**Picking one of the crystals that contain cadmium by its effective electron mass**

The task is to find which of 10 crystals that contain cadmium has an effective electron mass of 0.087 mₑ, within 0.020 mₑ. The effective electron mass is calculated one candidate at a time with r2SCAN in VASP 6.6.1. From earlier calculations, the band gap of each candidate is already known:

| candidate | structure | band gap (eV) |
|---|---|---|
| Cd4TeSe2S | P-42m | 0.95 |
| Zn2CdTeSe2 | P3m1 | 0.30 |
| HfCdMoO6 | P312 | 2.49 |
| AlGaCdTe4 | I-4 | 1.86 |
| Cd2HgTeSeS | C2 | 0.41 |
| In2CdSe3S | P1 | 1.55 |
| Zn2CdS3 | Cmc2_1 | 2.28 |
| Mg2ZnCd2O5 | Cm | 1.31 |
| K3MgCd2F9 | P-3m1 | 4.94 |
| Cd5SnSeS5 | Cm | 1.53 |

For crystals that contain cadmium, earlier results suggest a trend: the band gap and the effective electron mass tend to rise together, so those with a larger band gap mostly have a larger effective electron mass. This guides which one to pick.

The first candidate is AlGaCdTe4, and its effective electron mass comes out at 0.564 mₑ.

That is too high, so the next candidate should have a smaller band gap: Zn2CdTeSe2, with a band gap of 0.30 eV. It gives 0.086 mₑ.

That is close enough to 0.087 mₑ, so the search stops with this crystal.